Target: a minimum direct gap of 1.30 eV for Al2SbP (R3m), within 0.01 eV. The setting varied is biaxial strain in the (10-10) plane, and each run is carried out with GLLB-SC in GPAW. The crystal structures were relaxed beforehand with PBEsol. The workflow supports runs at the following settings only: -1.5, -1, -0.5 and 0 %.

We start at -1 %, which gives 1.19 eV.

Since the value is too low and one run gives no sense of direction, 0 % is tried next. The result is 1.30 eV.

The result is close enough to 1.30 eV, and the search stops here after two runs.